This section describes a search: at which pressure does the Poisson's ratio of ZnSe (wurtzite) come to 0.302, within 0.002? The calculations were done with PET-OMAD-S, using UPET 0.3.1. Keep in mind that calculations can be run only at 0, 1, 2, 3 and 4 GPa, so the answer has to be one of these settings.

We start at 4 GPa and obtain 0.343. Because the first run already sat at the end of the range and came out too high, every remaining setting lies on one side of it. We therefore continued with 2 GPa and obtained 0.328. The last step went the right way but not far enough, so we go on to 0 GPa. It gives 0.303. With this result inside the tolerance, the search is complete. It took three runs in total.